The task is to find, among 9 films with (010) faces, one with an electron affinity of 4.060 eV, give or take 0.080 eV. Candidates are calculated one by one with LDA in GPAW 26.7.0. Before any of these values were calculated, the structures were relaxed using PBEsol. Earlier calculations already give the band gap of each candidate, as the table below shows.

| candidate | crystal structure | film | band gap (eV) |
|---|---|---|---|
| CsGaSe3(010) | P2_1/c | 19.2 Å | 1.66 |
| Cs2RbKS6(010) | Cm | 11.4 Å | 1.33 |
| Ge2N2O(010) | Cmc2_1 | 8.7 Å | 1.82 |
| NaHO(010) | P2_1/m | 5.1 Å | 2.45 |
| Ge2SnTe2Se(010) | Cm | 4.2 Å | 0.57 |
| ZnGeN2(010) | Pna2_1 | 9.6 Å | 1.68 |
| K3S2Cl3O7(010) | – | 8 Å, S at the surface | 3.31 |
| Ga3InSb2AsP(010) | Cm | 4.2 Å | 1.32 |
| Al3InAs4(010) | Cm | 6.1 Å | 0.33 |

Looking at earlier results for films with (010) faces, a larger band gap generally comes with a smaller electron affinity. This trend, limited to films with (010) faces, shapes the search.

For CsGaSe3(010), the first crystal calculated, the electron affinity is 2.837 eV.

That is too low, so the next candidate should have a smaller band gap: Ge2SnTe2Se(010), with 0.57 eV. It gives 4.040 eV.

This crystal is the one the search set out to find.